# Finding a crystal with a wanted maximum zone-centre phonon frequency without LO shift among crystals of four elements

Here we look for a crystal with a maximum zone-centre phonon frequency without LO shift of 222.38 cm⁻¹, within 20.00 cm⁻¹, among 9 crystals of four elements. One candidate at a time is calculated with PET-MAD-S 1.6 using UPET.

Here is the mean nearest-neighbour distance of every candidate, taken from earlier calculations:

| candidate | mean nearest-neighbour distance (Å) |
|---|---|
| LiInPtSn (F-43m) | 2.86 |
| V3InCu3Pd (P4mm) | 2.62 |
| Al2GaAs2P (I-4m2) | 2.42 |
| AlGaIn2Sb4 (Cm) | 2.70 |
| Zr2TiNbN4 (C2/m) | 2.20 |
| Hf6AlSiC4 (P-6m2) | 2.36 |
| ScPbBiTe4 (I-4m2) | 3.02 |
| AlGaSeO6 (P-42_1m) | 1.83 |
| Al3B2AsN6 (P3m1) | 1.73 |

What do earlier results for crystals of four elements tell us? Mostly, a larger mean nearest-neighbour distance goes together with a lower maximum zone-centre phonon frequency without LO shift, and we will let this guide the choice.

To start, we calculate LiInPtSn and obtain 288.11 cm⁻¹. The value lies above the target. A crystal with a larger mean nearest-neighbour distance is therefore next: ScPbBiTe4, whose mean nearest-neighbour distance is 3.02 Å. It gives 230.23 cm⁻¹. That value is close enough to the target of 222.38 cm⁻¹, and this crystal is the one the search was after. It took two runs.